**A search for a given formation energy among crystals that contain tin**

Task: among 11 crystals that contain tin, find one with a formation energy of -0.185 eV/atom, within 0.040 eV/atom. Each candidate is calculated separately with PET-OMat-S in UPET. For each candidate, the mean nearest-neighbour distance was obtained in earlier calculations. The values are collected here.

```
candidate     structure  mean nearest-neighbour distance (Å)
MgSnPbS3           P3m1                                 2.80
Si5SnPbC5          P3m1                                 1.99
In3CuAg3Sn         Pmm2                                 2.81
Si5Sn2C            Cmm2                                 2.22
ZnAu2SnS4         I-42m                                 2.43
GeSn2N4             R3m                                 2.04
Ni2Cu3Au4Sn3       P3m1                                 2.62
CaSn2Sb2          P-3m1                                 3.14
GeSnC3              R3m                                 1.83
BeSnSe2            R-3m                                 2.65
SnPbCl4          Pmn2_1                                 2.76
```

The choice is guided by earlier results for crystals that contain tin, where a lower formation energy is mostly found together with a larger mean nearest-neighbour distance. As a first candidate, Ni2Cu3Au4Sn3 gives 0.009 eV/atom. Since the result is too high, we pick a crystal with a larger mean nearest-neighbour distance, namely SnPbCl4 (2.76 Å), and get -1.267 eV/atom. Next, a linear estimate from the last two results gives a mean nearest-neighbour distance of about 2.64 Å, so BeSnSe2 (2.65 Å) is calculated. It gives -0.272 eV/atom. The search ends here with no crystal found. The results and the guiding rule indicate that reaching the target of -0.185 eV/atom would need a mean nearest-neighbour distance between 2.62 Å and 2.65 Å. None of the remaining candidates has a mean nearest-neighbour distance in that interval. Closest was BeSnSe2, at -0.272 eV/atom.